# Reaching a wanted uniaxial stress in NbN (WC type) by adjusting the strain along [0001] under uniaxial stress

Our aim is to find the strain along [0001] under uniaxial stress at which NbN (WC type) has a uniaxial stress of 3.8 GPa, within 0.8 GPa. To this end we carry out a series of LDA calculations in the unnamed plane-wave code. The calculations, however, can be carried out only at -1, -0.5, +0.5 and +1 %, so any answer has to come from among these settings.

The search opens with a run at −0.5 %, which gives −3.9 GPa. We know that more stretching needs more tensile stress. With the current value too low, this points us toward +1 %, and the run there gives 7.6 GPa. A linear estimate from the last two runs places the target near +0.50 %. The nearest setting we can use is +0.5 %, and there the calculation gives 3.9 GPa. The result therefore lies close enough to the target of 3.8 GPa, and we stop after three runs.